CP2K calculations with PBE guide the search. The target is a mean nearest-neighbour distance of 2.471 Å for CoPt3Ge4 (Pm), within 0.001 Å. We vary the biaxial strain in the (001) plane. We can run the calculation only at 0, +0.75, +1.5 and +2.25 %.

We start at 0 %. The result is 2.460 Å. Our current result is too low. Because stretching a crystal usually moves its atoms apart, we choose +1.5 % next. That run gives 2.467 Å. We draw a straight line through the last two results. It hits the target near +2.36 %. We run at +2.25 %, the closest setting, and get 2.470 Å. We are within the tolerance now, and the search stops after three runs.